I am looking for the share of Si replaced by C at which the Debye temperature of Si3Ge5 (P-43m) comes to 534.65 K (within 6.00 K), using PET-OMat-S in UPET. I have set up calculations at 0, 33.3, 66.7 and 100 % only. Settings between these values are not possible.

I started at 0 %, which gives 407.68 K. First run: extreme setting, value too low. Remaining settings lie on one side. Run at 66.7 % gives 438.37 K. The direction was right, but the step was too short. The next run, further on at 100 %, gives 533.86 K. This meets the target within the tolerance, so I concluded the search after three runs.